## A search among crystals with the Heusler structure for a chosen density

I sought, among 9 crystals with the Heusler structure, a crystal with a density of 8.74 g/cm³ within 0.20 g/cm³. The density was computed with SevenNet-0 in SevenNet, one candidate at a time. For each candidate the mean atomic mass is already known. It is listed in the following table.

\begin{tabular}{lr}
\hline
candidate & mean atomic mass (u) \\
\hline
LiPd2Bi & 107.2 \\
LiSc2Ru & 49.5 \\
VCo2Sn & 71.9 \\
HfNi2Sb & 104.4 \\
Ir2SiGe & 121.3 \\
MnGaNi2 & 60.5 \\
TiNi2Sb & 71.8 \\
TaW2Mo & 161.1 \\
ZrNi2Sb & 82.6 \\
\hline
\end{tabular}

My choice is guided by earlier results for crystals with the Heusler structure, in which those with a higher mean atomic mass mostly also show a higher density.

The first candidate is Ir2SiGe, with a density of 14.04 g/cm³. The result is above the target. Moving to a lower mean atomic mass, I took TiNi2Sb, at 71.8 u, which gives 8.33 g/cm³. A straight line through the last two results puts the target at a mean atomic mass of about 75.4 u. Of the remaining candidates, VCo2Sn comes nearest, at 71.9 u, and it gives 8.73 g/cm³. With this, I have found the crystal sought. The search took three runs.